**Finding the pressure that gives BaTiO3 (R3m) the wanted lattice parameter a**

The aim is to locate the pressure for which BaTiO3 (R3m) has a lattice parameter a of 5.588 Å, accurate to 0.008 Å, and VASP 6.6.1 calculations at the PBE level serve this purpose. In practice this question can only be addressed at 0, 3, 6 and 12 GPa, since these are the only settings at which runs are possible.

The opening run is made at 0 GPa and returns 5.748 Å. The result so far was too high, and since pressure usually shortens the lattice parameters, the next run used 6 GPa, which gave 5.656 Å. A linear estimate based on the two latest runs gives roughly 10.4 GPa, and the calculation at the closest available setting, 12 GPa, returns 5.588 Å. Since this meets the target of 5.588 Å within the tolerance, the search ended here, having required three runs in all.